The question is simple to state: what strain along [001] under uniaxial stress gives WMoO6 (Pmm2) a minimum direct gap of 2.311 eV, to within 0.005 eV? Calculations with HSE06@PBE in GPAW provide the answer. The geometries were fixed in advance by a relaxation with PBEsol, and these calculations used them as they were. I can only run the calculation at the following settings: -0.75, 0, +0.75 and +1.5 %.

I begin at 0 %, which gives 2.235 eV. The value so far is too low, but I do not yet know which way to go. A second run at -0.75 % gives 2.203 eV. The linear estimate from the last two runs puts the target at about +1.78 %. The nearest setting I can use is +1.5 %, and there I get 2.309 eV. This result lies within the tolerance of the target value, so no further run is needed.